Which pressure gives TiO2 (I4_1/amd) an isotopically pure lattice thermal conductivity at 300 K of 9.9 W/(m K), to within 0.1 W/(m K)? This is determined by calculations with PBEsol in VASP 6.6.1. Calculations are limited to 0, 1.5, 3 and 4.5 GPa.

Run 1, at 0 GPa: 9.5 W/(m K). Because the first run sat at the edge of the range and its value was too low, the search can only move in one direction. 1.5 GPa is next and yields 10.0 W/(m K). This is within the tolerance, and the search ends after two runs.